### Which strain along [0001] under uniaxial stress gives Co6NiPt (P-6m2) the density we want

Goal: find the strain along [0001] under uniaxial stress at which the density of Co6NiPt (P-6m2) is 10.855 g/cm³, give or take 0.010 g/cm³. The calculations are done with SevenNet-l3i5 in SevenNet. The available settings are -1.6, -0.8, 0, +0.8 and +1.6 %, and no others can be run.

We start at 0 % and get 10.956 g/cm³. The value so far is too high. Since stretching a crystal usually lowers its density, the next setting to try is +1.6 %, and it gives 10.848 g/cm³.

With that, the result is inside the tolerance and no further runs are needed. If we interpolate between the runs, the value would be exactly 10.855 g/cm³ at about +1.496 %.